**The thickness of a film with (100) faces at which CaMnSi (P4/nmm) attains a given work function**

For CaMnSi (P4/nmm), the aim is a work function of 3.049 eV, within 0.030 eV, by adjusting the thickness of a film with (100) faces. Each run is calculated with LDA in VASP. Before these calculations, the structures were relaxed with PBEsol. Runs could be performed at 3.9, 5.8, 7.8 and 9.7 Å and at no other settings.

The search starts at 7.8 Å, which gives 3.412 eV.

The value exceeds the target, and the way to go is not yet known. A run at 3.9 Å gives 3.029 eV. The search thus ends after two runs, the target of 3.049 eV being met within the tolerance.